I searched for the biaxial strain in the (0001) plane that gives Mg2ZnO3 (P-3m1) a minimum direct gap of 3.312 eV, accepting a deviation of 0.008 eV. All runs used PBE with Quantum ESPRESSO 7.5. These values refer to structures relaxed beforehand with PBEsol. It should be said that the calculations are restricted to -2.4, -1.6, -0.8 and 0 %.

At 0 %, the calculation gives 3.256 eV. With the first run at the end of the available range giving a value that is too low, all remaining settings lie on one side of it. Of these, -1.6 % is tried next and gives 3.363 eV. Drawing a straight line through the two most recent points puts the target near -0.84 %, so the next run is at -0.8 %, the closest setting available, and it yields 3.311 eV. This agrees with 3.312 eV within the tolerance, so no further runs are needed.